At which biaxial strain in the (10-10) plane does the mean nearest-neighbour distance of Ba2LaTaO6 (R-3) hit 2.1819 Å, within 0.0010 Å? We find out by running PBEsol calculations in the unnamed plane-wave code. For this study, runs are limited to -2.4, -1.2, 0, +1.2 and +2.4 %, with nothing in between.

Starting point: 0 %, which gives 2.1715 Å. So far the result is too low. We know that stretching a crystal usually moves its atoms apart, so that points to +1.2 % as the next setting. It gives 2.1765 Å. A linear estimate from the last two points puts the target near +2.5 %, so we run the closest setting, +2.4 %, and get 2.1819 Å. That is inside the tolerance, so the search stops here after three runs.